The task is to find the biaxial strain in the (0001) plane that gives HfTi6C7 (R-3m) a volume per atom of 9.89 Å³, to within 0.03 Å³. The runs use PET-OMat-S in UPET 0.3.1. Calculations are available only at the following settings: -4.5, -3, -1.5 and 0 %.

The first run, at 0 %, gives 10.56 Å³. So far the result is too high. It is known that stretching a crystal usually gives it more volume. The search therefore continues with −3 % and obtains 10.12 Å³.

From the last two runs, a linear estimate gives about −4.6 %. The closest available setting, −4.5 %, yields 9.90 Å³. After three runs, the setting −4.5 % gives 9.90 Å³ and meets the target of 9.89 Å³.